The volume per atom of crystals of space group Cm: a screening

Which of 13 crystals of space group Cm has a volume per atom of 9.93 Å³, within 0.60 Å³? We calculate the volume per atom with PBEsol in the unnamed code, one candidate at a time. The known mean atomic mass of all candidates appears in the following table.

| candidate | mean atomic mass (u) |
|---|---|
| BaSr3CaO5 | 52.03 |
| Si5Sn3 | 62.07 |
| Ga6AsN5 | 46.94 |
| TiNi2Pt2Mo | 108.56 |
| AlIn5As2P4 | 72.90 |
| AlIn6As7 | 88.60 |
| GeSnAsP | 74.31 |
| Al5GaP6 | 32.54 |
| Na3Y3Se5S | 63.55 |
| ZnCd2TeS2 | 80.32 |
| Sc3AlGaN5 | 30.16 |
| LuZr | 133.10 |
| Mg2Cd3Te3Se2 | 92.66 |

Among crystals of space group Cm, a higher mean atomic mass mostly goes with a larger volume per atom, as earlier results show. The search uses this to choose its candidates. The first candidate, Si5Sn3, gives 24.94 Å³. This is too high, so the next candidate has a lower mean atomic mass: Sc3AlGaN5, with 30.16 u. It gives 10.30 Å³. With this result, the search has found the crystal it needs.